Which biaxial strain in the (010) plane brings the in-plane stress of Cu8SbAs3 (Amm2) to -0.7 GPa within 0.2 GPa? PET-OMAD-S runs in UPET 0.3.1 decide it. The settings are limited to -1, -0.5, +0.5 and +1 %.

The first setting, +1 %, gives 1.6 GPa.
Because more stretching needs more tensile stress and the current value is too high, -0.5 % is tried next. It gives -0.8 GPa.
This meets the target: -0.5 %, with -0.8 GPa, after two runs.